Finding a set minimum direct gap among crystals that contain nitrogen

Among 10 crystals that contain nitrogen, which one has a minimum direct gap of 1.273 eV, within 0.100 eV? r2SCAN calculations in VASP are run for one candidate at a time. Mean nearest-neighbour distance for each candidate, from earlier calculations:

```
candidate	mean nearest-neighbour distance (Å)
YN (P6_3/mmc)	2.32
Zr3Ge3N8 (R3)	1.89
CuCSN (P6_3mc)	1.47
YScN2 (R-3m)	2.34
CaNbNO2 (P4mm)	2.01
HfSi5N8 (I-4)	1.75
MgSiN2 (I-42d)	1.83
Y3GaN4 (R-3m)	2.35
Al3InN4 (Pm-3m)	2.12
Y6ScAlN8 (R-3m)	2.36
```

For crystals that contain nitrogen, earlier results indicate that the minimum direct gap is mostly smaller where the mean nearest-neighbour distance is larger. The search uses this to decide which candidate to try.

Starting with HfSi5N8 gives a minimum direct gap of 4.037 eV. Above the target. A larger mean nearest-neighbour distance is needed, so Y6ScAlN8 comes next, with 2.36 Å. Its result is 1.230 eV. This is the crystal searched for. The search ends.